The question is which biaxial strain in the (0001) plane gives IrSe2 (CdI2 type) a density of 10.146 g/cm³, within 0.020 g/cm³. It is answered by calculations with LDA, carried out in GPAW. Calculations are available only at the following settings: -1.2, 0, +1.2 and +2.4 %.

Starting at 0 %, the result is 10.288 g/cm³. The next run uses +1.2 % and gives 10.146 g/cm³. This choice follows from the value so far being too high, since stretching a crystal usually lowers its density. This value is acceptable, being within the tolerance, and the search concludes with two runs in all.